At which strain along [1-100] under uniaxial stress does the volume per atom of Ni2SeS (P-6m2) come to 14.482 Å³, within 0.004 Å³? The search answers this with PBE calculations in Quantum ESPRESSO 7.5. Calculations are available only at 0, +1, +2 and +3 %.

The first run is at +2 %. It gives 14.512 Å³.

A result that is too high calls for a change of setting. The change is chosen because stretching a crystal usually gives it more volume. +1 % is taken next. It yields 14.482 Å³.

The target of 14.482 Å³ is reached within the tolerance. The search ends after two runs.